Here is how I searched 8 crystals that contain cadmium for a band gap of 1.798 eV, within 0.070 eV. The runs used PBE in SIESTA, one candidate at a time. From earlier calculations, the candidates have the following formation energies.

| candidate | structure | formation energy (eV/atom) |
|---|---|---|
| CdBi2 | I4_122 | 0.105 |
| LiLaCdP2 | Pmmm | -0.778 |
| CdHgS2 | Cm | -0.509 |
| MgCdW2O8 | P2 | -2.180 |
| Cd4TeSe3 | P-43m | -0.552 |
| CaCd2PbO4 | P4/mmm | -1.321 |
| Cd2TeSe | R-3m | -0.381 |
| Cd2SiGeO6 | R-3 | -1.581 |

Earlier results help here. For crystals that contain cadmium, those with a higher formation energy mostly show a smaller band gap. So the formation energy guides the search.

1. The first run was for LiLaCdP2. It gave a band gap of 0.000 eV.
2. The result was below the target. So I went to a lower formation energy and chose MgCdW2O8 (-2.180 eV/atom). That gave 2.986 eV.
3. A straight line through the last two results puts the target at a formation energy of about -1.622 eV/atom. Of those left, Cd2SiGeO6 comes nearest, at -1.581 eV/atom. It gave 1.275 eV.

I stopped the search after three runs. We were aiming at 1.798 eV, and the crystal did not turn up. From the results and the search rule, its formation energy should be between -2.180 eV/atom and -1.581 eV/atom. There is no untried candidate in that range. The nearest result was for Cd2SiGeO6, at 1.275 eV.